Finding a chosen transverse speed of sound among crystals that contain tellurium

Which of these 15 crystals that contain tellurium has a transverse speed of sound of 1.2 km/s, within 0.1 km/s? The transverse speed of sound is calculated with MACE-MPA-0 in MACE 0.3.16, one candidate at a time. To guide the choice, the mean atomic mass is known for all candidates:

```
candidate           mean atomic mass (u)
Ga2TeS (P4/mmm)                    74.78
Mg4TeSe3 (P-43m)                   57.72
Pd2TeSe3 (P2_1)                    96.23
Ge4TeSeS2 (C2/m)                   70.15
Ba2WTeO8 (I-4)                     59.51
VMoTe2 (P-3m1)                    100.52
Hf2TeSO2 (P2_1)                    91.44
Mg2ZnCdTe4 (R3m)                   92.10
Al4GeSb2Te (I-42m)                 68.96
Mg3Te2Se (P3m1)                    67.85
Zn4TeSeS2 (P-42m)                  66.53
ZnCd4Te5 (Imm2)                   115.30
Zn4TeO7 (F-43m)                    41.76
CdTe (NiAs type)                  120.00
Be3CdTe3Se (Pmm2)                  75.15
```

As a guide, earlier results show that crystals that contain tellurium with a higher mean atomic mass mostly have a lower transverse speed of sound. A first calculation for Ba2WTeO8 yields a transverse speed of sound of 2.1 km/s. Too high. Moving to a higher mean atomic mass, the next choice is ZnCd4Te5 (115.30 u), which yields 1.6 km/s. Since the result is above the target, a crystal with a higher mean atomic mass comes next. CdTe, at 120.00 u, gives 1.2 km/s. This is the crystal that was being looked for, so the search ends here.